## Selection of a crystal from crystals that contain fluorine by its minimum direct gap

Among 12 crystals that contain fluorine, a crystal with a minimum direct gap of 5.172 eV, within 0.200 eV, is sought. Calculations with revPBE in FLEUR are carried out for one candidate after another. The structures used here were obtained beforehand by relaxation with PBEsol.

Known values of the mean atomic mass for the candidates are given in the following table.

| candidate | structure | mean atomic mass (u) |
|---|---|---|
| YOF | R-3m | 41.30 |
| CsTlF2 | P4/mmm | 93.82 |
| PbClF | P4/nmm | 87.22 |
| BaSrCl2F2 | R-3m | 55.64 |
| Na3Cl2F | I4/mmm | 26.48 |
| SrClF | P4/nmm | 47.36 |
| RbZnF3 | cubic perovskite | 41.57 |
| SrIF | P4/nmm | 77.84 |
| MgF2 | rutile | 20.77 |
| LaOF | P4/nmm | 57.97 |
| LiF | rock salt | 12.97 |
| Ag3Cl2F | I4/mmm | 68.92 |

In the earlier results for crystals that contain fluorine, the minimum direct gap was mostly smaller for crystals whose mean atomic mass is higher. This trend guided the order in which candidates were examined.

The calculation for the first candidate, LaOF, yields 2.417 eV. Since the value is too low, a candidate with a lower mean atomic mass is chosen. MgF2 (20.77 u) gives 7.303 eV. A straight line through the last two results puts the target at a mean atomic mass of about 36.99 u. Of the remaining candidates, YOF comes closest with 41.30 u, and it gives 5.135 eV. The target of 5.172 eV is matched within the tolerance by this crystal, and the search was closed after three runs.